**Screening crystals that contain gallium for a given band gap**

Target: a band gap of 2.8 eV, within 0.1 eV, among 12 crystals that contain gallium. Candidates are computed one by one using B3LYP in PySCF. Relaxation of the structures was done earlier with PBEsol. The mean atomic mass is already known for all candidates:

```
candidate	structure	mean atomic mass (u)
GaAlP2	P-4m2	39.7
AlGa2N3	P3m1	34.7
GaAlSb2	P3m1	85.1
AlGaIn2As4	P-42m	78.3
NbGaO4	P-4m2	37.8
Ga2InAs3	P3m1	79.8
GaN	zinc blende	41.9
AlGaIn2N4	P-42m	47.8
AlGa2P3	P3m1	43.2
GaBP2	P-4m2	35.6
Ga2AsP	P-4m2	61.3
GaP	zinc blende	50.3
```

Earlier results show that, for crystals that contain gallium, the band gap is mostly smaller when the mean atomic mass is higher. This guides which candidate comes next.

First up is Ga2AsP: 2.2 eV. Below the target, hence GaP next, whose mean atomic mass of 50.3 u is lower. Result: 2.9 eV. The result is within tolerance, so this is the crystal sought, and the search ends after two runs.